For 10 crystals that contain phosphorus, the aim was to find one with a volume per atom of 22.394 Å³, within 0.600 Å³. The volume per atom was obtained one candidate at a time, with PBEsol in the unnamed plane-wave code.

The candidates are listed below together with their mean atomic mass, known from before.

| candidate | mean atomic mass (u) |
|---|---|
| Ga3In3Sb2As2P2 (Pmm2) | 84.1 |
| CuPN2 (I-42d) | 30.6 |
| ScP2 (P6/mmm) | 35.6 |
| Al3P2N (Cmc2_1) | 26.2 |
| B3SbAsP (P3m1) | 43.3 |
| AlB2PN2 (Imm2) | 17.9 |
| CdSiAsP (I2_12_12_1) | 61.6 |
| Hf2PC (P-3m1) | 100.0 |
| Al6PN5 (P31m) | 21.9 |
| In4As3P (Pm) | 89.4 |

For crystals that contain phosphorus, a higher mean atomic mass has been found in earlier results to go mostly with a larger volume per atom. The choice was guided by this.

First, Al6PN5 was calculated, with a result of 11.722 Å³. Too low a result was obtained, and the next candidate, Ga3In3Sb2As2P2, was picked for its higher mean atomic mass of 84.1 u. Its result is 26.342 Å³. A linear estimate from the last two results places the target at a mean atomic mass of about 67.3 u. The nearest remaining candidate is CdSiAsP, at 61.6 u, which gave 22.221 Å³. This agrees with the target of 22.394 Å³ within the tolerance, and the search was concluded with this crystal. In total, three runs were made.